At what biaxial strain in the (0001) plane is the density of Ca3Ag3As2P (P-6) 5.44 g/cm³, to within 0.02 g/cm³? We find out with r2SCAN+D3(BJ)-ATM calculations in the unnamed plane-wave code. Runs are possible only at -2.4, -1.2, 0, +1.2 and +2.4 %.

The first run, at 0 %, gives 5.61 g/cm³. Because stretching a crystal usually lowers its density, a value that is too high calls for a step toward +1.2 %. That run yields 5.53 g/cm³.

A linear estimate places the target at about +2.5 %. Since +2.4 % is the nearest available setting, the next run uses it and gives 5.44 g/cm³. The result is close enough to the target of 5.44 g/cm³. The search stops here.